We look for the strain along [11-20] under uniaxial stress that brings the volume per atom of ScB2 (P6/mmm) to 10.13 Å³ (tolerance 0.01 Å³), calculating with SevenNet-l3i5 in SevenNet. The available settings are -1, 0, +1 and +2 %, and no others.

We start at 0 % and get 10.07 Å³. The value so far is too low. Since stretching a crystal usually gives it more volume, the next setting to try is +1 %. It gives 10.13 Å³. Good enough. The search is finished.